We search for the pressure that brings the volume per atom of Si3Ge (R3m) to 20.53 Å³ ± 0.04 Å³, using PBEsol in GPAW. Calculations are available only at 0, 1, 2, 3 and 4 GPa.

At 3 GPa, the first calculation yields 20.12 Å³.

The current value is too low. It is known that pressure lowers the volume per atom. Accordingly, 1 GPa comes next and yields 20.54 Å³.

With the result this close to 20.53 Å³, within the tolerance, no further runs are needed. The search took two runs.